**Lattice parameter a of Al (fcc) as a function of pressure**

The question is what pressure brings the lattice parameter a of Al (fcc) to 3.99 Å, give or take 0.01 Å. It is settled by PET-OMat-S calculations in UPET. The choice is restricted to 0, 3, 6, 9 and 12 GPa.

At 0 GPa, the first calculation gives 4.04 Å. 6 GPa is tried next because the value so far is too high and pressure usually shortens the lattice parameters. The result is 3.95 Å. Drawing a straight line through the last two results puts the target near 3.3 GPa. At 3 GPa, the nearest available, the value is 3.99 Å. The result is within the tolerance. The search is complete after three runs.